Which biaxial strain in the (111) plane gives SrTiO3 (cubic perovskite) a density of 5.078 g/cm³, within 0.020 g/cm³? We find out by calculation with r2SCAN in VASP. Only the settings -4.5, -3, -1.5 and 0 % are open to us.

The starting point is -1.5 %. There the value is 5.191 g/cm³.

At this point the value is too high. A known fact helps here: stretching a crystal usually lowers its density. It points the search toward 0 %. The value for 0 % is 5.084 g/cm³.

The result is close enough to 5.078 g/cm³. The search is complete after two runs.